Finding a crystal with a chosen ionisation energy among films that contain aluminium

Calculations with PBE0@PBE in GPAW are used to find, among 12 films that contain aluminium, one whose ionisation energy is 6.94 eV within 0.05 eV. Candidates are taken one at a time. All crystal structures were relaxed beforehand with PBE. Previous calculations give the band gap for each of the candidates. These values are set out in the table that follows.

| candidate | crystal structure | film | band gap (eV) |
|---|---|---|---|
| AlGa4P5(100) | Imm2 | 3.9 Å | 3.4 |
| AlBN2(11-20) | P3m1 | 7.1 Å | 4.0 |
| Al2CS(11-20) | R3m | 6.9 Å | 2.7 |
| AlN(10-10) | wurtzite | 13.5 Å | 4.7 |
| Al2Ga3As5(100) | Imm2 | 8.1 Å | 2.4 |
| Al2GaSb3(11-20) | P3m1 | 8.8 Å | 1.9 |
| Al3PN2(110) | Cmc2_1 | 5.0 Å | 3.5 |
| Al5GaN6(10-10) | P31m | 14.1 Å | 4.9 |
| AlIn2AsP2(11-20) | P3m1 | 8.3 Å | 2.7 |
| Al2GaP3(010) | Imm2 | 17.5 Å | 2.5 |
| AlAgSeS(010) | Cc | 8.3 Å | 3.5 |
| Al3Ga2As5(100) | – | 8 Å, As at the surface | 2.4 |

The choice is guided by earlier results for films that contain aluminium: within that group, those with a larger band gap mostly show a higher ionisation energy. The search starts with Al5GaN6(10-10), which gives 7.15 eV. This is too high, so the next candidate has a smaller band gap: AlN(10-10), with 4.7 eV. It gives 6.96 eV. The search therefore ends here, after two runs, with this crystal as the answer.